### Finding a crystal with a target mean nearest-neighbour distance among crystals of four elements

We searched 12 crystals of four elements for one with a mean nearest-neighbour distance of 2.644 Å, to within 0.030 Å. Candidates were calculated one after the other with PBE+D3 in CP2K.

Before the search, the mean atomic mass of each candidate was already available. It is listed below.

| candidate | structure | mean atomic mass (u) |
|---|---|---|
| BaSrAu4O8 | I-4 | 81 |
| Hg4Te2SeS | Aem2 | 146 |
| GaInSbAs | R3m | 95 |
| AlInSbAs | Pm | 85 |
| Ba3SrHg2Bi4 | Cm | 174 |
| NaInCu2O4 | Amm2 | 41 |
| Bi2Sb2Se3S3 | Cm | 99 |
| AlB2AsP2 | P3m1 | 31 |
| BaLi4Se2I2 | P4/mmm | 64 |
| B3SbAsP | P3m1 | 43 |
| La6ZnGeC2 | P4/mmm | 100 |
| AlSbAsP | P3m1 | 64 |

For crystals of four elements, earlier results indicate that the mean nearest-neighbour distance is mostly larger where the mean atomic mass is higher. The choice of candidates follows this trend. Starting with Bi2Sb2Se3S3, we obtain a mean nearest-neighbour distance of 2.802 Å. Too high a value calls for a lower mean atomic mass. The next candidate is BaSrAu4O8, at 81 u, and it gives 2.127 Å. Fitting a straight line to the last two results gives a mean atomic mass of about 95 u for the target. The next candidate is GaInSbAs (95 u), the nearest one remaining, which gives 2.642 Å. This crystal therefore meets the requirement, and no further candidates need to be calculated.